## Matching a target minimum direct gap within crystals of three elements

This brief looks among 11 crystals of three elements for one with a minimum direct gap of 4.720 eV, with a tolerance of 0.200 eV. Runs use GLLB-SC in GPAW 26.7.0, one candidate at a time. The crystal structures were relaxed beforehand with PBEsol.

For guidance, here is the mean atomic mass of each candidate, known beforehand.

```json
[
  {"candidate": "CaMgO2", "structure": "R-3m", "mean atomic mass (u)": 24.10},
  {"candidate": "HfSiO4", "structure": "P2", "mean atomic mass (u)": 45.10},
  {"candidate": "Zn2PI", "structure": "R3m", "mean atomic mass (u)": 72.16},
  {"candidate": "MgPbS2", "structure": "Pmmn", "mean atomic mass (u)": 73.91},
  {"candidate": "HfSiC2", "structure": "R3m", "mean atomic mass (u)": 57.65},
  {"candidate": "Ta3NbO10", "structure": "Pm", "mean atomic mass (u)": 56.84},
  {"candidate": "Mg2GeO4", "structure": "spinel", "mean atomic mass (u)": 26.46},
  {"candidate": "Cd3Br4F2", "structure": "I4/mmm", "mean atomic mass (u)": 77.20},
  {"candidate": "SrCdF4", "structure": "P4/nmm", "mean atomic mass (u)": 46.00},
  {"candidate": "Ti2GeO6", "structure": "C222", "mean atomic mass (u)": 29.37},
  {"candidate": "HfTiO4", "structure": "Pc", "mean atomic mass (u)": 48.39}
]
```

Among crystals of three elements, a higher mean atomic mass has mostly gone with a smaller minimum direct gap in earlier results. This guides which candidate I try next.

The first candidate is HfSiO4, and its minimum direct gap comes out as 8.343 eV.

That is too high, so I turn to a crystal with a higher mean atomic mass: MgPbS2, at 73.91 u. It gives 2.549 eV.

Fitting a straight line to the last two results gives a mean atomic mass of about 63.11 u. The nearest candidate left is HfSiC2, at 57.65 u, which gives 2.459 eV.

The run for HfSiC2 goes against the tendency. Other factors besides the mean atomic mass matter. Since the value falls short, I move to a lower mean atomic mass and choose SrCdF4 (46.00 u). The result is 7.393 eV.

Drawing a straight line through the last two points, I expect the target at a mean atomic mass of roughly 52.31 u. I pick HfTiO4 (48.39 u) and get 4.638 eV.

That puts it within the tolerance of the target, so this is the crystal sought, found after five runs.